The task was to set the biaxial strain in the (001) plane so that Cu4SbAs (P4mm) had a density of 8.201 g/cm³, within 0.009 g/cm³. Calculations with PET-MAD-S 1.6 in UPET 0.3.1 answered it. The available settings were 0, +0.75, +1.5 and +2.25 %. No others could be used.

The first run was at 0 %. It gave 8.261 g/cm³. Stretching a crystal usually lowers its density. The value so far was too high, so this fixed the side to search. We ran +0.75 % and obtained 8.195 g/cm³. That fell within the tolerance. No further run was needed.